For HfRh3 (Cu3Au type) we ask which biaxial strain in the (001) plane gives a volume per atom of 15.184 Å³ within 0.030 Å³. The answer comes from a series of rev-vdW-DF2 calculations carried out in CP2K 2026.2. The available settings are -3.6, -2.4, -1.2 and 0 %, and no others can be used for a run.

We start at -2.4 % and obtain 14.830 Å³. The current value is too low, and since stretching a crystal usually gives it more volume, we choose -1.2 % for the next run. It yields 15.000 Å³. Fitting a straight line through the last two results gives about +0.1 %. The next run is at 0 %, as close as we can get, and it gives 15.173 Å³. This is close enough to 15.184 Å³, so the search is complete after three runs.